The goal here is to find, among 12 crystals of space group I4/mmm that contain silver, one with an elastic constant C33 of 55.60 GPa, within 9.00 GPa. Candidates were calculated one after another with PBEsol in VASP 6.6.1.

Earlier calculations give the following values of formation energy for the candidates.

```
candidate  formation energy (eV/atom)
Co2Ag                           0.271
Ag3Cl2F                        -0.569
Al3Ag                           0.009
YAg2B2C                        -0.109
Ag3IBr2                        -0.352
Li3Ag                          -0.131
CuAgSn                          0.011
KAgO                           -0.822
AgW4                            0.451
ScAg2                          -0.333
Mg2Ag                          -0.174
Ti2Ag                          -0.080
```

Earlier data on crystals of space group I4/mmm that contain silver point the way here. Those with a higher formation energy mostly show a higher elastic constant C33.

The first candidate is YAg2B2C, whose elastic constant C33 comes out at 267.76 GPa. Too high, so we looked for a lower formation energy. The choice is KAgO, whose formation energy is -0.822 eV/atom, and the result is 57.71 GPa. That settles it. This crystal is the one looked for, after two runs in total.